The band gap of BeO (wurtzite) is to be brought to 7.23 eV, within 0.01 eV, by varying the strain along [11-20] under uniaxial stress. Each run is a PBE calculation in Quantum ESPRESSO. Runs are possible only at the following settings: 0, +1, +2 and +3 %.

At 0 % the first run gives 7.47 eV. With the first run at the edge of the range already too high, the remaining candidates all lie on one side. The next is +2 %, with 7.31 eV. Drawing a straight line through the last two results puts the target near +3.0 %. The run at +3 %, the nearest setting, gives 7.23 eV. That is within the tolerance. The search stops here, after three runs.